The volume per atom of CsNiCl3 (P6_3/mmc) should reach 26.968 Å³, within 0.030 Å³. The strain along [0001] under uniaxial stress needed for this is found from MACE-MPA-0+D3(BJ) calculations in MACE 0.3.16. Calculations are available only at the following settings: -1.2, 0, +1.2 and +2.4 %.

At 0 %, the first run yields 26.761 Å³. The result is too low, and because stretching a crystal usually gives it more volume, the next setting is +1.2 %. It yields 26.976 Å³. The target of 26.968 Å³ is thus met within the tolerance, and the search stops here. Exactly 26.968 Å³ would follow at about +1.16 %, by interpolation between the runs.